### Tuning the density of HfVO4 (P-42_1m) by biaxial strain in the (001) plane

The question is which biaxial strain in the (001) plane brings the density of HfVO4 (P-42_1m) to 7.48 g/cm³, with a tolerance of 0.02 g/cm³. It is answered with PBEsol calculations in VASP. No runs can be made at settings other than -2, -1, 0, +1 and +2 %.

The first run, at 0 %, gives 7.39 g/cm³.

The value so far is too low. Since stretching a crystal usually lowers its density, the next setting is −1 %, which gives 7.49 g/cm³.

This is within the tolerance, and the search ends here.